Tuning the bulk modulus of Li2AuSn (F-43m) by pressure

At which pressure does the bulk modulus of Li2AuSn (F-43m) reach 67.6 GPa, within 4.0 GPa? This is answered here by calculations with PBEsol in VASP 6.6.1. For reference, the available settings are 0, 4, 8 and 16 GPa, and no others.

At 16 GPa, the first calculation yields 138.9 GPa. A value above the target at the outermost setting leaves settings on one side only. The next, 4 GPa, yields 85.5 GPa. A linear estimate based on the two most recent runs points to about 0.0 GPa. Running at the nearest setting, 0 GPa, gives 66.0 GPa. The value is now close enough to 67.6 GPa, and the search ends after three runs.

For reference, the runs above are collected below in the order they were made.

| pressure (GPa) | bulk modulus (GPa) |
|---|---|
| 16 | 138.9 |
| 4 | 85.5 |
| 0 | 66.0 |